Searching among crystals of space group C2 for a crystal with a chosen minimum direct gap

Among 14 crystals of space group C2, one with a minimum direct gap of 3.5 eV within 0.1 eV is sought. The calculations use HSE06@PBE in GPAW 26.7.0, one candidate at a time. Before these calculations, all structures were relaxed with r2SCAN. Known values of mean atomic mass for the candidates are collected below.

| candidate | mean atomic mass (u) |
|---|---|
| Si4Se7S | 58.1 |
| LaTa2AlS8 | 65.4 |
| ZnIn4CdSe8 | 90.6 |
| Mg3Zn3Al4N8 | 27.2 |
| Si2GeSnO8 | 31.3 |
| AlGaCdTe2S2 | 75.5 |
| LaTa2AlO8 | 54.6 |
| LaTa2AlSe8 | 96.6 |
| Si3GeO8 | 23.7 |
| Zr3Ge3N8 | 43.1 |
| Mg2Cd2HgTeSe4 | 91.8 |
| Hf3Si3N8 | 52.3 |
| GeSnO4 | 42.6 |
| Ge4Se7S | 72.9 |

Guiding the choice is a rule from earlier results for crystals of space group C2: as mean atomic mass rises, minimum direct gap mostly falls. For the first candidate, Ge4Se7S, the minimum direct gap comes out at 2.8 eV. Since the result is too low, Si4Se7S is chosen next for its lower mean atomic mass of 58.1 u, and it gives 3.5 eV. With this result the crystal that was looked for has been found.